This page records a search among 11 crystals of space group P4/nmm that contain oxygen for a lattice parameter a of 4.01 Å, within 0.02 Å. Each candidate is calculated in turn with PBE+D3(BJ) in VASP 6.6.1.

For each candidate, the mean atomic mass is known beforehand. These values are listed here.

| candidate | mean atomic mass (u) |
|---|---|
| SnPbO2 | 89 |
| MgZnSn2O4 | 49 |
| ZnSn2O3 | 58 |
| Sb2Te2O | 103 |
| HfSiO | 74 |
| GdBrO | 84 |
| LiHO | 8 |
| Sb2Se2O | 83 |
| LiTlSO | 65 |
| Ca2FeClO3 | 31 |
| Sb2S2O | 65 |

Earlier results for crystals of space group P4/nmm that contain oxygen show that those with a higher mean atomic mass mostly have a larger lattice parameter a. This was used to guide the choice of candidates.

A first calculation for GdBrO yields 3.89 Å. With the result below the target, Sb2Te2O is calculated next, as its mean atomic mass of 103 u is higher. This yields 4.11 Å. The linear estimate from the last two results is a mean atomic mass of about 94 u. The remaining candidate nearest to that is SnPbO2, at 89 u, and it gave 3.93 Å. Search outcome: no match. According to the guiding rule and the values computed so far, the wanted crystal should have a mean atomic mass in the range 89 u to 103 u. No candidate left untested falls within this range. The closest value, 3.93 Å, was given by SnPbO2.